**Finding a crystal with a given ionisation energy among films that contain oxygen**

The task is to find, among 12 films that contain oxygen, a crystal whose ionisation energy is 7.288 eV. A deviation of 0.100 eV is allowed. The calculations use PBEsol in the unnamed code, one crystal after another. We already know the mean nearest-neighbour distance of every candidate from earlier calculations. The values are as follows.

<table>
<tr><th>candidate</th><th>crystal structure</th><th>film</th><th>mean nearest-neighbour distance (Å)</th></tr>
<tr><td>Th2CeO6(001)</td><td>Immm</td><td>17.5 Å</td><td>2.324</td></tr>
<tr><td>GaInO3(001)</td><td>C2/m</td><td>11.8 Å</td><td>1.895</td></tr>
<tr><td>KNa2AsO4(100)</td><td>I-42m</td><td>11.5 Å</td><td>1.966</td></tr>
<tr><td>HfO2(010)</td><td>Pnma</td><td>4.9 Å</td><td>2.005</td></tr>
<tr><td>HgSO4(100)</td><td>Pmn2_1</td><td>6.6 Å</td><td>1.605</td></tr>
<tr><td>TaGaO4(001)</td><td>P2/c</td><td>9.9 Å</td><td>1.893</td></tr>
<tr><td>ZnCdO2(010)</td><td>Pmn2_1</td><td>6.1 Å</td><td>1.928</td></tr>
<tr><td>Ge2SnO6(001)</td><td>C2/c</td><td>10.6 Å</td><td>1.801</td></tr>
<tr><td>Hf2Ti2TeO7(100)</td><td>–</td><td>12 Å, Te at the surface</td><td>1.971</td></tr>
<tr><td>MgZnO2(010)</td><td>Pmc2_1</td><td>5.6 Å</td><td>1.891</td></tr>
<tr><td>MoPbO4(001)</td><td>I4_1/a</td><td>9.0 Å</td><td>1.900</td></tr>
<tr><td>MgO(110)</td><td>rock salt</td><td>10.4 Å</td><td>2.051</td></tr>
</table>

Among films that contain oxygen, a larger mean nearest-neighbour distance mostly goes with a lower ionisation energy. This is known from earlier results, and it guides our choice.

For HgSO4(100), the first candidate, we get 7.515 eV. Too high. We move to a larger mean nearest-neighbour distance and choose MgZnO2(010) (1.891 Å). This gives 5.441 eV. The value falls short of the target. Next is Ge2SnO6(001), with a smaller mean nearest-neighbour distance, namely 1.801 Å. The calculation gives 7.226 eV. This crystal is the one we were looking for.